Target: an effective electron mass of 0.126 mₑ, within 0.006 mₑ, from a pool of 8 crystals of space group Pm that contain nitrogen. Each run covers one candidate, using LAK in VASP 6.6.1.

From earlier calculations, the band gap of every candidate is already known:

```
candidate   band gap (eV)
GaIn2BN4             1.16
ZnGa2SnN4            0.82
ScZnAlSnN4           1.43
AlIn3N4              0.95
Sc2ZnSnN4            1.40
ScGa2BN4             2.81
AlGa2BN4             3.67
Ga2InBN4             1.87
```

The choice is guided by earlier results for crystals of space group Pm that contain nitrogen: where the band gap is larger, the effective electron mass is mostly larger as well. For ScZnAlSnN4, the first candidate, the result is 0.225 mₑ. Too high. Moving to a smaller band gap, we try ZnGa2SnN4 (0.82 eV) and get 0.128 mₑ. That matches the target of 0.126 mₑ, and the search among crystals stops here.